### Search for the biaxial strain in the (001) plane that gives NiPtRu2 (P4mm) a target in-plane stress

The search concerns NiPtRu2 (P4mm): which biaxial strain in the (001) plane gives an in-plane stress of 7.73 GPa, within 0.90 GPa? It is carried out with MACE-MPA-0 in MACE 0.3.16. The available settings are limited to -2.4, -1.2, +1.2 and +2.4 %.

First, -2.4 % is tried, giving -10.64 GPa. The value so far is too low. Since more stretching needs more tensile stress, -1.2 % was run next. It gave -4.92 GPa. A straight line through the two latest results meets the target at about +1.5 %. The setting +1.2 % is taken as nearest and gives 4.07 GPa. A straight line through the last two runs reaches the target at about +2.2 %. The nearest available setting, +2.4 %, gives 7.24 GPa. This is within the tolerance of the target, and the search ends.

For reference, the runs are tabulated below in the order in which they were made.

| strain (%) | in-plane stress (GPa) |
|---|---|
| -2.4 | -10.64 |
| -1.2 | -4.92 |
| 1.2 | 4.07 |
| 2.4 | 7.24 |